The substitution energy of 12 bismuth-doped crystals is calculated one candidate after another with PBE in Quantum ESPRESSO, until one is within 0.300 eV of 1.985 eV. Earlier calculations provide the distance to the site's neighbours for all candidates, as listed below.

| candidate | crystal structure | defect | mean distance to neighbours (Å) |
|---|---|---|---|
| CaMn2Sb2 | P-3m1 | Bi-doped, cell of 30 atoms | 2.80 |
| Rb2TeS | P3 | Bi-doped, cell of 36 atoms | 2.57 |
| Cd2TeSe | P3m1 | Bi-doped, cell of 36 atoms | 2.88 |
| PbSe | rock salt | Bi-doped, cell of 32 atoms | 3.03 |
| MgCu2Sn | P6_3/mmc | Bi-doped, cell of 24 atoms | 3.08 |
| MgMn2Te3 | P-3m1 | Bi-doped, cell of 36 atoms | 3.19 |
| HfTi2NbN4 | P3m1 | Bi-doped, cell of 32 atoms | 2.37 |
| Cd6SeS5 | P3m1 | Bi-doped, cell of 36 atoms | 2.82 |
| KMgF3 | cubic perovskite | Bi-doped, cell of 35 atoms | 2.37 |
| Sn3Se4S2 | – | Bi-doped, sheet, cell of 27 atoms | 2.81 |
| TiSnS4 | Imma | Bi-doped, cell of 36 atoms | 2.78 |
| HfVO4 | Pmn2_1 | Bi-doped, cell of 24 atoms | 2.32 |

Earlier results for bismuth-doped crystals show that those with a larger distance to the site's neighbours mostly have a lower substitution energy. This was used to guide the choice.

The search begins with Bi-doped MgCu2Sn, which gives 0.662 eV. Because the result is too low, Bi-doped Cd2TeSe is calculated next, as its distance to the site's neighbours of 2.88 Å is smaller. It gives 1.826 eV. The result matches the target of 1.985 eV, so this is the crystal sought. The search took two runs.